Goal: find the biaxial strain in the (110) plane that brings the volume per atom of Al2BAs3 (I-4m2) to 19.618 Å³, give or take 0.020 Å³. Method: PET-MAD-S 1.6, code: UPET 0.3.1. Runs are possible only at -1.5, -1, -0.5 and 0 %.

Starting point: 0 %, which gives 19.727 Å³.

The value so far is too high. Since stretching a crystal usually gives it more volume, the next setting to try is -0.5 %, which gives 19.604 Å³.

The result lies within the tolerance, and we stop the search at this point.